Search over number of layers for the ionisation energy of MoSe2 (P6_3/mmc)

Calculations with rev-vdW-DF2 in VASP were used to find the number of layers at which the ionisation energy of MoSe2 (P6_3/mmc) came to 5.36 eV, to within 0.01 eV. Runs were available for 1, 2, 3 and 4 layers, and only for these.

Starting at 4 layers, the calculation returned 5.24 eV. The first run used a setting at one end of the range and gave a value that was too low. The search therefore moved to the only side left and tried 3 layers, which gave 5.27 eV. The step had been in the right direction but too short. The next run, at 1 layer, went further and gave 5.54 eV. At 2 layers, between 1 layer and 3 layers, where the target had been bracketed, the result was 5.36 eV. Since this met the target within the tolerance, the search was complete after four runs.